Crystals of space group R-3m screened by Grüneisen parameter

The aim was to find which of 9 crystals of space group R-3m had a Grüneisen parameter of 0.887, within 0.040. The Grüneisen parameter was calculated for one candidate at a time with r2SCAN in VASP 6.6.1.

Values of the formation energy were available from earlier calculations for all candidates. They are collected in the table below.

| candidate | formation energy (eV/atom) |
|---|---|
| CoPdO2 | −1.0979 |
| ZrAl2B6 | −0.2842 |
| ScInTe2 | −1.0043 |
| InBiTe2 | −0.2916 |
| Zr2AlB6 | −0.6682 |
| GaSb | −0.1489 |
| MgHgO2 | −1.7035 |
| CaHgO2 | −1.9178 |
| CoPtO2 | −1.0950 |

For crystals of space group R-3m, earlier results indicated that the Grüneisen parameter is mostly larger where the formation energy is higher. This was used to pick candidates. First, InBiTe2 was calculated, giving 1.959. This was too high, so a crystal with a lower formation energy came next: MgHgO2, with a formation energy of −1.7035 eV/atom. It gave 1.253. The value exceeded the target, so the search moved to a lower formation energy, taking CaHgO2 (−1.9178 eV/atom). It gave 0.862. This was the crystal that had been looked for, and the search ended after three runs.